**Volume per atom of ZrHfO4 (Pc) as a function of strain along [010] under uniaxial stress**

At which strain along [010] under uniaxial stress does the volume per atom of ZrHfO4 (Pc) reach 11.542 Å³, within 0.009 Å³? Calculations with PBE in VASP answer this. Runs are possible only at 0, +0.8, +1.6 and +2.4 %.

The first run, at +0.8 %, gives 11.479 Å³. The current value is too low. The next setting follows from physics, because stretching a crystal usually gives it more volume. We choose +1.6 %. It yields 11.537 Å³. This falls within the tolerance of the target value, 11.542 Å³. The search ends after two runs.